Among 9 crystals of space group P-3m1 that contain selenium, the aim was to find one with a longitudinal speed of sound of 3.472 km/s within 0.050 km/s. The longitudinal speed of sound was calculated for one candidate at a time with PET-MAD-S 1.6 in UPET. Known values of the mean atomic mass for all candidates were as follows.

\begin{tabular}{lr}
\hline
candidate & mean atomic mass (u) \\
\hline
Pb3Se2S & 135 \\
MgPb2Se3 & 113 \\
Ag3Bi2PSe6 & 104 \\
Ge3SeS2 & 60 \\
Sn3SeS2 & 83 \\
Pb3SeS2 & 127 \\
Ge2SnTe2Se & 100 \\
Mg3Se2S & 44 \\
ScAg3Bi2Se6 & 105 \\
\hline
\end{tabular}

Among crystals of space group P-3m1 that contain selenium, earlier results showed that the longitudinal speed of sound was mostly lower where the mean atomic mass was higher, and candidates were chosen accordingly.

The initial candidate, Pb3SeS2, gave a longitudinal speed of sound of 3.380 km/s. Since the value fell short of the target, the next candidate had a lower mean atomic mass. This was ScAg3Bi2Se6 (105 u), which gave 3.450 km/s. This crystal was therefore the one sought, and the search ended.